Target minimum direct gap within a set of crystals of space group I-4

The task is to find, among 12 crystals of space group I-4, one with a minimum direct gap of 3.03 eV within 0.20 eV. The minimum direct gap is calculated with r2SCAN in VASP, candidate by candidate. The structures used here had been relaxed with PBEsol. Each candidate's mean atomic mass is known beforehand:

```
candidate	mean atomic mass (u)
InPS4	46
ZnCu2GeSe4	73
AlInCu2Se4	73
Ga2CdTe4	109
In2CdSe4	94
ZrHf2TiSe8	94
BaCaWMoO8	49
LiZnPO4	24
VBS4	32
YNbGe2O8	38
BaSrTiSnO6	49
AlPS4	31
```

Earlier results for crystals of space group I-4 show that those with a higher mean atomic mass mostly have a smaller minimum direct gap. This guides the choice. The first candidate is LiZnPO4, with a minimum direct gap of 5.77 eV. The result is above the target, so the next candidate has a higher mean atomic mass. AlInCu2Se4, at 73 u, gives 0.71 eV. Since the value is too low, we pick YNbGe2O8, whose mean atomic mass is lower at 38 u. The result is 3.41 eV. A straight line through the last two results meets the target at a mean atomic mass of about 43 u, so we calculate InPS4, the nearest remaining at 46 u, and get 2.93 eV. At 2.93 eV, InPS4 meets the target after four runs.